We ask at which biaxial strain in the (11-20) plane the density of CoRe6Mo (P-6m2) reaches 17.957 g/cm³, within 0.030 g/cm³. We answer this with MACE-MPA-0 calculations in MACE 0.3.16. Calculations are available only at 0, +1, +2 and +3 %.

The initial setting is 0 %. It yields 18.116 g/cm³.

The current result is too high. It is known that stretching a crystal usually lowers its density. This points to +2 %, which yields 17.747 g/cm³.

We draw a straight line through the last two results. It reaches the target at about +0.9 %. At +1 %, the nearest option, we obtain 17.936 g/cm³.

The search is complete after three runs, as this result lies within the tolerance.